# Screening crystals that contain gallium for a target band gap

The aim is to find, among 10 crystals that contain gallium, one with a band gap of 1.4 eV within 0.2 eV. Candidates are calculated one by one using HSE06 in VASP.

The formation energy of each candidate is known from earlier calculations and is listed below.

| candidate | structure | formation energy (eV/atom) |
|---|---|---|
| GaAg2BiS4 | I-42m | -0.3749 |
| ScGaN2 | P4/nmm | -1.0941 |
| La2AlGaO6 | R-3 | -3.1702 |
| AlGa3Ag4S8 | C2 | -0.6939 |
| Ga3InP4 | P-43m | -0.4414 |
| AlGaTeSeS | Cc | -0.7887 |
| Na2AlGaTe4 | Pc | -0.7654 |
| Al4GaAsP4 | Cm | -0.6652 |
| MgGa2SiAs4 | Ama2 | -0.3873 |
| LaYGa2O6 | R32 | -2.8271 |

The search draws on a trend seen in earlier results for crystals that contain gallium, where a higher formation energy mostly comes with a smaller band gap.

1. The search starts with AlGaTeSeS. Its band gap comes out at 2.8 eV.
2. As the value exceeds the target, a crystal with a higher formation energy is chosen next. This is GaAg2BiS4, at -0.3749 eV/atom, and the result is 1.3 eV.

With this result inside the tolerance, the crystal sought has been found.